## Tuning the refractive index of SiO2 (P3_121) by pressure

Target: a refractive index of 1.61 ± 0.01 for SiO2 (P3_121). Parameter varied: pressure. Method: PBE, VASP 6.6.1. The available settings are limited to 0, 3, 6 and 12 GPa, and each run uses one of these.

An initial run at 0 GPa returns 1.55. Since the result at the extreme setting was already too low, the search continues on the one remaining side with 6 GPa, which gives 1.61. This is within the tolerance, and the search ends.